RPBE calculations in VASP 6.6.1, one candidate at a time, are used to find which of 11 crystals of two elements has a density of 14.51 g/cm³ to within 0.09 g/cm³. Known mean atomic mass of each candidate:

```
candidate,structure,mean atomic mass (u)
Au2Pb,cubic Laves,200.4
CuCl,wurtzite,49.5
GaAs,zinc blende,72.3
BBr2,I4/mmm,56.9
SnSe,rock salt,98.8
TaF3,ReO3 type,59.5
ZnS,zinc blende,48.7
NaCl,rock salt,29.2
TiO2,I4_1/amd,26.6
BaS,rock salt,84.7
TiSi2,Immm,34.7
```

Among crystals of two elements, a higher mean atomic mass has mostly gone with a higher density in earlier results. The search uses this to pick candidates. The search starts at ZnS, which gives a density of 3.86 g/cm³. Below target. Next is SnSe, with a higher mean atomic mass of 98.8 u: 5.70 g/cm³. Too low. Au2Pb, whose mean atomic mass is 200.4 u, is higher in mean atomic mass and gives 14.46 g/cm³. That is within the tolerance around the target of 14.51 g/cm³, so this crystal is the answer. The search took three runs.